Candidates are 12 crystals of space group P3. Want mean nearest-neighbour distance at 2.604 Å, within 0.030 Å. PET-OMat-S in UPET 0.3.1, one at a time.

Candidates and their mean atomic mass, known in advance:

```
candidate         mean atomic mass (u)
TiWCN                             64.4
ZrHf4Ta5Si6                      117.4
Al5GaAsPN4                        30.5
TaSi5SnC5                         41.7
Sc3Al3GaIn4BN12                   38.5
Ge7Sn5                            91.8
Sc3Al3Ga2In3BN12                  36.6
Ta3W2MoN6                         90.9
Si3GeO8                           23.7
Ca3Ag3AsP2                        64.5
Ta3WMo2N6                         83.6
ZrSi5SnC5                         34.2
```

For crystals of space group P3, a higher mean atomic mass mostly goes with a larger mean nearest-neighbour distance. That is from earlier results. We use it to pick the next candidate.

1. Started with TaSi5SnC5. Got 1.994 Å.
2. Too low a result points to a higher mean atomic mass, and Ge7Sn5, at 91.8 u, is calculated next, yielding 2.605 Å.

Ge7Sn5 meets the target with 2.605 Å. Done after two runs.